For MgAl2SnO6 (R32), the pressure was sought at which the mean nearest-neighbour distance equalled 1.8859 Å to within 0.0020 Å. The mean nearest-neighbour distance was calculated with r2SCAN using the unnamed code. Runs were possible only at the following settings: 0, 4, 8 and 12 GPa.

At 0 GPa, the initial calculation yielded 1.9074 Å.

The current value was too high, and because pressure usually brings the atoms closer together, the search turned to the side this implied. At 8 GPa the result was 1.8856 Å.

This met the target of 1.8859 Å within the tolerance, and no further runs were made.